Search for the biaxial strain in the (010) plane at which Nb2O5 (Pmm2) reaches a given in-plane stress

Task: find the biaxial strain in the (010) plane at which the in-plane stress of Nb2O5 (Pmm2) reaches -3.48 GPa, within 0.80 GPa. Each run calculates the in-plane stress with PBEsol in VASP 6.6.1. Each run must use one of the following settings: -1.6, -0.8, +0.8 and +1.6 %.

The first run, at +1.6 %, gives 7.32 GPa. The value is too high, and more stretching needs more tensile stress. The next setting is therefore -0.8 %, with a result of -3.87 GPa.

The result lies within the tolerance of the target, and the search stops after two runs. By interpolation, the setting for exactly -3.48 GPa is about -0.716 %.